# Setting the strain normal to the plane of LiAsO3 (R-3) by variation of biaxial strain in the (0001) plane

The question is at which biaxial strain in the (0001) plane the strain normal to the plane of LiAsO3 (R-3) reaches 0.46 %, within 0.04 %. Calculations with PBEsol in VASP 6.6.1 are used to answer it. Calculations could be carried out only at the following settings: -1.6, -0.8, +0.8 and +1.6 %.

Starting at -0.8 %, the calculation yielded 0.23 %. The present result is too low, and because a crystal that is stretched in a plane usually gets thinner across it, the appropriate side of the range is clear. The next run, at -1.6 %, returned 0.47 %. This result falls within the accepted tolerance around the target of 0.46 %. No further setting was tested. Interpolating between the runs, exactly 0.46 % would be reached at about -1.567 %.